Here we search for the strain along [001] under uniaxial stress that gives HfO2 (P4_2/nmc) a band gap of 5.02 eV, within 0.01 eV, using HLE17 in VASP. The crystal structures were relaxed beforehand with another method, HSE06. Keep in mind that runs can be done at 0, +1.5, +3 and +4.5 % and nowhere in between.

The search begins at 0 %, which gives 4.91 eV. The first result, taken at an end of the range, was too low. That leaves settings on one side only, so we go on with +1.5 %, which yields 4.94 eV. A linear estimate from the last two runs points to about +5.5 %, so we run at +4.5 %, the closest setting, and get 5.01 eV. The result is within the tolerance, so no more runs are needed. The search took three runs.